A search among crystals of space group P-6m2 for a given effective hole mass

Which of 11 crystals of space group P-6m2 has an effective hole mass of 1.2 mₑ, within 0.1 mₑ? The effective hole mass is calculated for one candidate at a time with PBEsol in Quantum ESPRESSO 7.5.

For each candidate, the band gap is already known from earlier calculations. The values follow.

| candidate | band gap (eV) |
|---|---|
| ScAlN2 | 1.68 |
| Sc5Al3N8 | 1.24 |
| Sc2AlInO6 | 2.50 |
| Mg2PBr | 0.78 |
| MgZnO2 | 1.21 |
| Sc2AlBiO6 | 1.84 |
| GaAlN2 | 1.89 |
| CsZnSb | 0.47 |
| Mg2PCl | 1.15 |
| Ca2SbBr | 1.22 |
| Y2Se2S | 0.77 |

Earlier results for crystals of space group P-6m2 show that a larger band gap mostly goes with a larger effective hole mass. This guides the choice among the candidates.

The first calculation, for Ca2SbBr, gives 0.7 mₑ. Since this falls short of the target, the search moves to a larger band gap. GaAlN2 has 1.89 eV and gives 0.5 mₑ. GaAlN2 moved the result the wrong way despite its band gap. The band gap does not decide everything. The search continues. Being below the target, this calls for a candidate with a larger band gap. Sc2AlInO6, at 2.50 eV, gives 1.3 mₑ. This is the crystal sought. The search took three runs.